Search over biaxial strain in the (001) plane for a target band gap of ZrHfTi2O8 (I-4)

The aim is a band gap of 3.15 eV for ZrHfTi2O8 (I-4), within 0.01 eV, and the biaxial strain in the (001) plane needed for it is determined by calculation (PBE, VASP). Only the settings 0, +0.5, +1 and +1.5 % are available for the runs.

A first run was made at +0.5 %, giving 3.11 eV.

A second run at 0 % was needed, because the value was too low and one run alone gives no direction. It yielded 3.14 eV.

As the target is reached within the tolerance, the search is stopped. Two runs were made in all.